We want to find the pressure at which the minimum direct gap of Ge6Te3Se2S (C2/m) reaches 0.26 eV, within 0.01 eV. We answer this with calculations using r2SCAN in GPAW. Only the following settings are possible for the runs: 0, 0.5, 1 and 1.5 GPa.

We begin with a run at 0 GPa. It gives 0.31 eV. The search started at one end of the range, and the result was too high. That leaves only the settings on one side. I chose 1 GPa for the next run. The result was 0.23 eV. Fitting a straight line to the last two runs, we expect the target at about 0.62 GPa. We run at 0.5 GPa, as close as we can get. The result is 0.27 eV. This is within the tolerance, and the search is finished.